# Determination of the strain along [111] under uniaxial stress at which CaO (rock salt) attains a specified volume per atom

The aim is a volume per atom of 13.559 Å³ (tolerance 0.010 Å³) for CaO (rock salt), to be reached by adjusting the strain along [111] under uniaxial stress. All runs are carried out with UPET at the PET-MAD-S 1.6+D3(BJ) level. The available settings are restricted to -1.6, -0.8, 0, +0.8 and +1.6 %.

The first run, at 0 %, gives 13.619 Å³. A value that is too high has been obtained up to this point. Given that stretching a crystal usually gives it more volume, the next run is made at -1.6 %. The result is 13.500 Å³.

From a straight line through the two latest points, the target is expected at about -0.81 %. A run at -0.8 %, the nearest possible setting, gives 13.558 Å³. With this result inside the tolerance, the search is complete after three runs.